# The lattice parameter b of TiSiGe (P2) as a function of pressure

The search concerns TiSiGe (P2) and asks which pressure brings its lattice parameter b to 8.191 Å, within 0.010 Å. The answer is obtained from PBE calculations in VASP 6.6.1. Calculations are available only at 0, 4, 8 and 12 GPa.

The first run, at 0 GPa, gives 8.466 Å.

The value obtained so far is too high. Since pressure usually shortens the lattice parameters, the next setting is 4 GPa, which gives 8.363 Å.

A straight line through the last two runs reaches the target at about 10.7 GPa. The nearest available setting lies at 12 GPa, where the result is 8.196 Å.

The result meets the target of 8.191 Å within the tolerance, so the search stops after three runs.

The runs described above are listed below in the order in which they were carried out.

```
pressure (GPa)	b (Å)
0	8.466
4	8.363
12	8.196
```